### Finding a crystal with a chosen mean nearest-neighbour distance among crystals that contain antimony

We look for a mean nearest-neighbour distance of 1.9580 Å, within 0.0400 Å, among 12 crystals that contain antimony. The candidates are calculated one after the other with rev-vdW-DF2, run in Quantum ESPRESSO.

The mean atomic mass of every candidate is known beforehand and is shown below.

| candidate | mean atomic mass (u) |
|---|---|
| AlSb (P4/nmm) | 74.37 |
| Sb4SeS (P-3m1) | 99.68 |
| BSbN2 (Cmm2) | 40.15 |
| GeBiSb3Te7 (P3m1) | 128.34 |
| GaGe2SbSe5 (P3m1) | 81.29 |
| Ge2BiSbSe5 (P3m1) | 96.76 |
| BSb (Fmm2) | 66.28 |
| GaB5Sb3N3 (P-6m2) | 44.26 |
| SbAs3Te4Se2 (Pm) | 101.49 |
| Si2Sb2TeS5 (P1) | 58.76 |
| Ga3B3Sb2N4 (P3m1) | 45.10 |
| GeBi2Sb2S7 (P3m1) | 79.88 |

We can make use of earlier results for crystals that contain antimony. In those, the mean atomic mass and the mean nearest-neighbour distance mostly rise together, so a higher mean atomic mass points to a larger mean nearest-neighbour distance.

1. Our first calculation is for Sb4SeS. The mean nearest-neighbour distance is 2.8650 Å.
2. Too high. To bring the value down, we move to a lower mean atomic mass. The next candidate is Ga3B3Sb2N4 with 45.10 u, and it gives 1.9597 Å.

That is close enough to 1.9580 Å, and the search ends with this crystal.